Finding the biaxial strain in the (10-10) plane that gives SrAuAs (P6_3/mmc) the wanted density

The goal is a density of 7.500 g/cm³ for SrAuAs (P6_3/mmc), within 0.030 g/cm³. We change the biaxial strain in the (10-10) plane and calculate the density with PET-OMat-S, using UPET 0.3.1. Pick the setting from this list: -3, -1.5, 0, +1.5 and +3 %. Other values cannot be run.

The first run is at 0 %. It gives 7.802 g/cm³.

With +3 % we get 7.486 g/cm³. We chose this setting because the last value was too high and stretching a crystal usually lowers its density. The result is within the tolerance. The search is done.